Search for a target work function among films that contain cobalt

Calculations with LDA in CP2K 2026.2 are used to identify, among 12 films that contain cobalt, a crystal with a work function of 5.019 eV, within 0.040 eV. Candidates are taken one at a time. The candidates and their mean nearest-neighbour distances, taken from earlier calculations, are as follows.

| candidate | crystal structure | film | mean nearest-neighbour distance (Å) |
|---|---|---|---|
| ZrCo2Si2(100) | I4/mmm | 7.4 Å | 2.303 |
| VCoSi(110) | – | 12 Å, Si at the surface | 2.251 |
| Co2Sn3Bi(101) | – | 8 Å, Bi at the surface | 2.582 |
| CoNiSi4(101) | P4/mmm | 12.3 Å | 2.269 |
| ScCo2Sn3(101) | – | 8 Å, Sc at the surface | 2.526 |
| AlCo(110) | CsCl type | 12.0 Å | 2.384 |
| CoSn2(101) | – | 8 Å, Sn at the surface | 2.562 |
| CaCo2P2(100) | I4/mmm | 7.6 Å | 2.248 |
| Co2MoB4(100) | Immm | 7.6 Å | 1.893 |
| La2GaCo2Si(100) | – | 8 Å, Ga at the surface | 2.438 |
| ZnCo2Ge(110) | Heusler | 4.0 Å | 2.412 |
| La2Al6CoCu(100) | – | 8 Å, Co at the surface | 2.527 |

The choice was guided by a trend found in earlier results for films that contain cobalt: where the mean nearest-neighbour distance is larger, the work function is mostly smaller. Starting with Co2Sn3Bi(101), the calculated value is 4.380 eV. This result is too low, so a crystal with a smaller mean nearest-neighbour distance is taken next: AlCo(110), with 2.384 Å. It gives 5.043 eV. Its value lies within the tolerance, and it is thus the crystal sought.